Locating the biaxial strain in the (0001) plane that yields the required density in CdAs2O6 (P-31m)

The aim is to find the biaxial strain in the (0001) plane at which the density of CdAs2O6 (P-31m) reaches 6.085 g/cm³, to within 0.010 g/cm³. This is determined from calculations with PET-MAD-S 1.6+D3(BJ) in UPET. Calculations are available only at -1.5, -0.75, 0, +0.75 and +1.5 %.

A first run at +1.5 % yields 5.932 g/cm³.

At this stage the result is too low. It is known that stretching a crystal usually lowers its density, so the search moved to 0 %, which gave 6.034 g/cm³.

The last two runs, joined by a straight line, reach the target at approximately −0.75 %. The next run is therefore at −0.75 %, which gives 6.087 g/cm³.

As this is within the tolerance around the target, the search ends.